The aim here is a volume per atom of 18.983 Å³ for ZrHfSi2 (P4/mmm), to within 0.006 Å³, by adjusting the strain along [100] under uniaxial stress. Each trial is a calculation with PBEsol in CP2K 2026.2. It helps to keep in mind that the calculations cover just 0, +1, +2 and +3 %, and nothing beyond these settings.

Starting at 0 %, the calculation returns 18.937 Å³.

With the current result too low, physics offers a clear hint: stretching a crystal usually gives it more volume. Following that hint, the search moves to +1 %, which gives 18.979 Å³. This is close enough to the target of 18.983 Å³, so the search stops after two runs.